Among 13 crystals with the spinel structure that contain oxygen, we look for a volume per atom of 12.334 Å³. Anything within 0.100 Å³ will do. The volume per atom comes from PBE calculations in VASP 6.6.1, done for one candidate after another.

The mean atomic mass needs no new calculation. Here are the known values for all candidates.

```
candidate  mean atomic mass (u)
MgRh2O4                      42
Al2CuO4                      26
Ga2CdO4                      45
CrGa2O4                      36
MgAl2O4                      20
Ga2CuO4                      38
MgCr2O4                      27
CdAl2O4                      33
MgGa2O4                      33
In2CuO4                      51
Mg2PbO4                      46
ZnNi2O4                      35
GeNi2O4                      36
```

In earlier results for crystals with the spinel structure that contain oxygen, mean atomic mass and volume per atom mostly rise together. So we pick candidates by their mean atomic mass.

1. Candidate one is MgCr2O4, with a result of 10.662 Å³.
2. Since the value is too low, a crystal with a higher mean atomic mass is chosen next. This is MgRh2O4, with 42 u, and it gives 11.446 Å³.
3. With the result below the target, the search moved to In2CuO4, whose mean atomic mass is higher at 51 u, and obtained 13.239 Å³.
4. Fit a straight line to the last two points. The target falls at a mean atomic mass of roughly 46 u. We pick Mg2PbO4 (46 u), the nearest one left. We get 12.335 Å³.

This crystal is the one we were looking for.